SnSb2Te4 (single layer): finding the biaxial strain in its plane that gives the wanted film height

At which biaxial strain in its plane does the film height of SnSb2Te4 (single layer) come to 11.02 Å, within 0.02 Å? We run PBE calculations in VASP to find out. We restrict the search to -1.2, 0, +1.2 and +2.4 %, since the setup allows runs at these settings only.

Our first run uses 0 % and returns 11.14 Å. Too high so far. To learn which way to go, we add a run at -1.2 %, which gives 11.27 Å. A linear estimate from the last two runs puts the target near +1.1 %. We run the nearest available setting, +1.2 %, and get 11.01 Å. That meets the tolerance, and the search for 11.02 Å ends here.